Target: a maximum zone-centre vibration frequency of 224 cm⁻¹ for YTlTe2 (R-3m), within 5 cm⁻¹. The share of Te replaced by S is varied in PBEsol runs with VASP 6.6.1. We can run at 0, 25, 50, 75 and 100 % only.

Starting at 100 % gives 266 cm⁻¹. Because the first run already sits at the end of the available range and its result is too high, the search continues on the one remaining side with 75 %, which yields 255 cm⁻¹. The linear estimate from the last two runs is about 5 %, so the next run is at 0 %, the nearest setting: 175 cm⁻¹.

A straight line through the two latest runs hits the target at about 46 %. At 50 %, the nearest available setting, the result is 251 cm⁻¹. Drawing a straight line through the last two results puts the target near 32 %. The closest available setting is 25 %, which gives 227 cm⁻¹. This meets the target of 224 cm⁻¹ within tolerance, and no further runs are needed.